We look for the share of B replaced by P at which the density of states near the Fermi level of ScTaB4 (Pmmm) reaches 0.274 states/eV per atom, within 0.010 states/eV per atom, and answer this with PBEsol calculations in VASP 6.6.1. At present the workflow accepts just the settings 0, 6.25, 12.5 and 25 %.

We start at 25 % and get 0.386 states/eV per atom.
At the outermost setting the first run gives a value that is too high. The remaining candidates all lie on one side, and the next run, with 12.5 %, gives 0.279 states/eV per atom.
This falls within the tolerance, which completes the search in two runs.